The aim of this search is to identify, among 13 crystals of two elements, one whose maximum zone-centre phonon frequency without LO shift equals 184.1 cm⁻¹ to within 10.0 cm⁻¹. Each candidate was calculated individually with GPAW at the LDA level. For reference, the values of mean nearest-neighbour distance obtained in earlier calculations are summarised below for all candidates.

```
candidate	mean nearest-neighbour distance (Å)
PtSi2 (fluorite)	2.484
AgCl (rock salt)	2.679
AlAg (I4_1/amd)	2.783
CaSn (Cmcm)	3.019
SiS2 (I-42d)	2.132
TiO2 (I4_1/amd)	1.915
GePb (zinc blende)	2.702
CrC (rock salt)	1.999
V3Ir (Pm-3n)	2.415
NaGe2 (CdI2 type)	2.653
NbW3 (P4/mmm)	2.732
CaSi2 (CdI2 type)	2.568
HfSe2 (CdI2 type)	2.635
```

Among crystals of two elements, a larger mean nearest-neighbour distance has in earlier results mostly gone with a lower maximum zone-centre phonon frequency without LO shift. The selection of candidates was guided accordingly.

For NbW3, taken first, the result is 264.3 cm⁻¹. Since the result is too high, a candidate with a larger mean nearest-neighbour distance was selected, namely AlAg (2.783 Å), which gives 274.4 cm⁻¹. That AlAg lies further from the target than expected shows that the mean nearest-neighbour distance is not all that matters. Being above the target, this result points to a larger mean nearest-neighbour distance. CaSn, with 3.019 Å, was therefore calculated next and gives 190.2 cm⁻¹. Its value matches the target of 184.1 cm⁻¹ within the tolerance, so this is the crystal being looked for.